Which of the films that contain aluminium has the electron affinity we are after?

The task is to find which of 17 films that contain aluminium has an electron affinity of 3.8 eV, within 0.1 eV. We shall calculate the electron affinity with LDA in CP2K, taking one candidate after another. A separate method, PBE, was used to relax the crystal structures before these calculations were run. The table below lists the band gap of each candidate, taken from earlier calculations.

| candidate | crystal structure | film | band gap (eV) |
|---|---|---|---|
| Al2In3As2P3(11-20) | R3m | 8.3 Å | 1.292 |
| AlInBi2(11-20) | R-3m | 4.3 Å | 0.178 |
| Al2AsP(11-20) | R3m | 4.0 Å | 2.089 |
| Al4GaAsP4(010) | Cm | 7.9 Å | 1.273 |
| Sc3Al2N5(010) | Immm | 6.6 Å | 0.695 |
| AlIn2AsP2(11-20) | P3m1 | 6.2 Å | 0.634 |
| ScAl2GaN4(110) | P4mm | 10.7 Å | 0.909 |
| Al2Ga3As5(100) | Imm2 | 8.1 Å | 1.100 |
| Al5AsP4(11-20) | R3m | 5.9 Å | 0.310 |
| AlGaInBSb4(010) | Cm | 10.7 Å | 0.610 |
| Al4TeSeC2(11-20) | – | 7 Å, Se at the surface | 0.868 |
| Al4As3P(010) | Cm | 10.0 Å | 0.846 |
| LaAl2BiO6(100) | I-42m | 5.4 Å | 3.133 |
| Al4GaSb2As3(11-20) | R3m | 8.4 Å | 0.904 |
| Al2Ga3Sb5(11-20) | R3m | 4.4 Å | 1.103 |
| AlP(11-20) | wurtzite | 3.9 Å | 2.163 |
| NaAlAsI(110) | Fmmm | 11.7 Å | 0.564 |

A helpful pattern from earlier results on films that contain aluminium is that a larger band gap usually comes with a smaller electron affinity. We follow it when choosing.

We begin with Al4TeSeC2(11-20), which gives an electron affinity of 4.1 eV. The result is above the target, so the next candidate should have a larger band gap. We choose Al4GaAsP4(010), with 1.273 eV, and get 4.4 eV. This time the rule of thumb fails: Al4GaAsP4(010) is further from the target than before. So band gap is not all that counts, and we keep going. We are above the target, so we go to Al2AsP(11-20), whose band gap is larger at 2.089 eV. This gives 3.9 eV. This is within the tolerance, so this crystal is the one we were looking for.